The question is at which biaxial strain in the (11-20) plane the volume per atom of ZnCu5 (P-3m1) reaches 12.22 Å³, within 0.03 Å³. I answered it with MACE-MPA-0 calculations in MACE. I can only run it at -2.4, -1.2, 0, +1.2 and +2.4 %.

I started at 0 %. That gives 12.40 Å³.
Right now the value is too high. Since stretching a crystal usually gives it more volume, I moved to −2.4 %. The value there is 12.08 Å³.
Drawing a straight line through the last two points puts the target near −1.3 %. The nearest setting I can use is −1.2 %. It gives 12.23 Å³.
That is close enough to the target of 12.22 Å³, and I stopped there.

Here are all the runs, in the order I made them.

| strain (%) | volume per atom (Å³) |
|---|---|
| 0 | 12.40 |
| −2.4 | 12.08 |
| −1.2 | 12.23 |